Here I try to find, out of 11 crystals of space group P2_1/c, one whose lattice parameter b is 5.619 Å within 0.050 Å. Each candidate is calculated separately with WC in SIESTA 5.4.2.

The mean atomic mass of each candidate is already known and is listed below.

```
candidate,mean atomic mass (u)
NaCO2,17
Pt2SiGe,123
FeAsS,54
ZrO2,41
Sr2ZnWO6,52
CdCoSb4,110
HfSe2,112
CdNiSb4,110
Ni2SiGe,55
HfTiO4,48
HfO2,70
```

For crystals of space group P2_1/c, a higher mean atomic mass has mostly gone with a larger lattice parameter b in earlier results, and this guided my choice. For Pt2SiGe, the first candidate, I get 6.049 Å. That is too high, so I take a crystal with a lower mean atomic mass next: CdCoSb4, with 110 u. It gives 6.529 Å. The result for CdCoSb4 moved away from the target, against the rule of thumb, so the mean atomic mass is not all that counts. I continue the search. Since the value is above the target, I choose Ni2SiGe, whose mean atomic mass is lower at 55 u. Its result is 5.696 Å. The result is too high. I move to a lower mean atomic mass and try HfTiO4 (48 u), which gives 4.722 Å. The last two results, joined by a straight line, suggest a mean atomic mass of about 54 u. I take FeAsS (54 u) as the nearest candidate left and get 5.626 Å. It matches the target of 5.619 Å, so the search ends with this crystal.